This section locates the share of Ga replaced by In at which the calculated formation energy of AlGa (Pm) equals 0.117 eV/atom, within 0.003 eV/atom. All runs use PET-OMat-S in UPET. Only the settings 0, 25, 50 and 75 % are admissible for the calculations.

At 0 %, the initial calculation yields 0.038 eV/atom. The first run used a setting at one end of the available range and gave a value below the target, so only settings on one side remain. The next run, at 50 %, gives 0.116 eV/atom. No further adjustment is required, as this result meets the tolerance.